This search looks for a minimum direct gap of 1.075 eV, within 0.070 eV, among 9 films with (11-20) faces. Each candidate is calculated in turn, using PBEsol in VASP 6.6.1. Earlier calculations provide the mean nearest-neighbour distance for all candidates, as listed here.

| candidate | crystal structure | film | mean nearest-neighbour distance (Å) |
|---|---|---|---|
| SnPbTeS(11-20) | R3m | 6.5 Å | 2.72 |
| Zn2AsI(11-20) | P3m1 | 4.2 Å | 2.41 |
| BeO(11-20) | wurtzite | 5.4 Å | 1.56 |
| MgZn2S3(11-20) | P3m1 | 5.8 Å | 2.29 |
| Al2Ga2InP5(11-20) | R3m | 3.9 Å | 2.31 |
| Ga2AsP(11-20) | R3m | 7.8 Å | 2.36 |
| Mg2SeS(11-20) | R-3m | 7.5 Å | 2.48 |
| Ga4InP5(11-20) | R3m | 3.9 Å | 2.31 |
| Al2AsP(11-20) | P3m1 | 11.8 Å | 2.37 |

For films with (11-20) faces, earlier results link the two properties. Those with a larger mean nearest-neighbour distance mostly have a smaller minimum direct gap. The next candidate is chosen on this basis.

First we calculate Zn2AsI(11-20). The minimum direct gap is 2.862 eV. Too high. We pick a candidate with a larger mean nearest-neighbour distance, SnPbTeS(11-20) (2.72 Å). The result is 0.538 eV. This falls short. The next candidate, Mg2SeS(11-20), has a smaller mean nearest-neighbour distance of 2.48 Å. Its result is 1.503 eV. No crystal was found. The mean nearest-neighbour distance of the wanted crystal is expected to lie between 2.48 Å and 2.72 Å, given the results and the rule that guided the search. None of the remaining candidates falls there. The nearest value came from Mg2SeS(11-20): 1.503 eV. The search used three runs in total.